We look for a surface energy of 1.240 J/m², within 0.040 J/m², among 11 films that contain indium. Each candidate is calculated in turn with SevenNet-0 in SevenNet.

Earlier calculations give the following values of mean nearest-neighbour distance for the candidates.

```
candidate         crystal structure    film  mean nearest-neighbour distance (Å)
ScInSe2(11-20)                  R3m   9.6 Å                                2.715
In5As2P3(100)                 I-4m2   6.3 Å                                2.579
InAlN2(010)                  Pmn2_1   5.9 Å                                1.981
In2CuAu3(110)                  P4mm  10.0 Å                                2.798
InCuSe2(110)                  I-42d   8.2 Å                                2.448
InSb(10-10)                wurtzite  11.9 Å                                2.840
Al2GaInP4(11-20)               P3m1   5.9 Å                                2.370
In5AsP4(100)                   Imm2   4.2 Å                                2.559
In2SiSnO7(010)                   Cm   4.4 Å                                1.863
In2Ge2O7(110)                  C2/m  15.9 Å                                1.841
In2O3(10-11)                   R-3c   9.2 Å                                2.082
```

Among films that contain indium, a larger mean nearest-neighbour distance has mostly gone with a lower surface energy in earlier results. The search uses this to pick candidates.

The first candidate is Al2GaInP4(11-20), with a surface energy of 0.633 J/m².

The value falls short, so the next choice is In2O3(10-11), with a smaller mean nearest-neighbour distance of 2.082 Å. It comes out at 1.251 J/m².

The result is within the tolerance. This is the crystal we were searching for.